**MgCu4P2 (P4_2/mnm): finding the thickness of a film with (001) faces that gives the wanted mean nearest-neighbour distance**

For MgCu4P2 (P4_2/mnm), which thickness of a film with (001) faces gives a mean nearest-neighbour distance of 2.2550 Å? A result within 0.0030 Å counts. We find out with PBEsol in the unnamed code. Pick from 3.7, 5.6, 7.4 and 9.3 Å. Those are the only settings we can run.

The first try is at 5.6 Å, and it gives 2.2901 Å. That is too high. One run does not tell us which way to go, so we try a second setting, 9.3 Å. It gives 2.3085 Å. This step took us further from the target. The next setting is 3.7 Å, on the other side. There we get 2.2548 Å. The run at 3.7 Å gives 2.2548 Å, which meets the target. The search took three runs.